Which thickness of a film with (111) faces brings the surface energy of Al3Rh (Cu3Au type) to 0.82 J/m², within 0.01 J/m²? Calculations with PBEsol, carried out in VASP 6.6.1, settle this. The settings open to calculation are 4.4, 6.7, 8.9 and 11.1 Å.

We begin at 6.7 Å. The result is 0.94 J/m².

The first result is too high. A second run at 11.1 Å is needed to see the trend, and it gives 0.82 J/m². This meets the target of 0.82 J/m² within the tolerance. The search stops after two runs.